Finding the biaxial strain in the (110) plane that gives MnFeNi9Pt (P4mm) a chosen density

At which biaxial strain in the (110) plane does the density of MnFeNi9Pt (P4mm) come to 10.562 g/cm³, within 0.020 g/cm³? This is answered with PBEsol in Quantum ESPRESSO 7.5. The calculations cover only the settings -2.4, -1.6, -0.8 and 0 %.

Starting at −2.4 %, the value is 10.768 g/cm³.

The result so far is too high. Since stretching a crystal usually lowers its density, the next setting is −1.6 %. It gives 10.667 g/cm³.

A straight line through the last two runs reaches the target at about −0.77 %. The nearest setting available is −0.8 %. It gives 10.562 g/cm³.

That is within the tolerance, so no further run is needed.

For reference, the runs are listed below in the order in which they were made.

```json
[
  {"strain (%)": -2.4, "density (g/cm³)": 10.768},
  {"strain (%)": -1.6, "density (g/cm³)": 10.667},
  {"strain (%)": -0.8, "density (g/cm³)": 10.562}
]
```